Which of 15 sheets that contain aluminium reaches a minimum direct gap of 3.4 eV, within 0.1 eV? PBEsol calculations in VASP test one candidate at a time.

Earlier calculations already provide the mean nearest-neighbour distances of the candidates, shown here:

```
candidate    mean nearest-neighbour distance (Å)
BeAl2S4                                     2.23
CaAl2S4                                     2.29
AlSbTe2Se                                   2.81
AlGaO3                                      1.82
AlGe2SbS5                                   2.58
Al2GaIn3O6                                  1.96
NbAlAs2I2                                   2.59
Al4Te2SeS                                   2.50
AlGaIn4Te6                                  2.69
ScAlO3                                      1.90
MgAl2S4                                     2.26
AlBSb2                                      2.26
AlGa2Sb3Se9                                 2.63
MgAl2Se4                                    2.40
AlBN2                                       1.53
```

Earlier results for sheets that contain aluminium show that a larger mean nearest-neighbour distance mostly goes with a smaller minimum direct gap, which guides the choice. The search starts with Al4Te2SeS, which gives 1.2 eV. To go up, the next choice is AlBN2, whose mean nearest-neighbour distance of 1.53 Å is smaller. It gives 3.4 eV. That matches the target of 3.4 eV, so this is the crystal sought, found after two runs.